Selecting from crystals of space group P-4m2 by volume per atom

The volume per atom is to be 30.0 Å³, within 0.8 Å³, for one of 14 crystals of space group P-4m2. Candidates are calculated singly with r2SCAN, using VASP 6.6.1.

The mean atomic mass, already known for each candidate, is listed below.

| candidate | mean atomic mass (u) |
|---|---|
| GaInBiAs | 117.11 |
| Zr3HfS8 | 59.05 |
| InAuSe2 | 117.43 |
| HfTi2VO8 | 37.76 |
| AlIn5N6 | 57.09 |
| SiGe2Sn | 73.01 |
| CdZnS2 | 60.48 |
| SiPb3 | 162.42 |
| TiGeO4 | 30.75 |
| TaW7 | 183.48 |
| ScAl5N6 | 21.99 |
| NbSiC2 | 36.25 |
| Ga2AsN | 57.09 |
| HfTiO4 | 48.39 |

Among crystals of space group P-4m2, a higher mean atomic mass has mostly gone with a larger volume per atom in earlier results, and we use this to choose. The calculation for Ga2AsN, taken first, gives 16.5 Å³. The result is too low, so a crystal with a higher mean atomic mass comes next: GaInBiAs, with a mean atomic mass of 117.11 u. It gives 30.1 Å³. We have found the crystal matching 30.0 Å³, after two runs.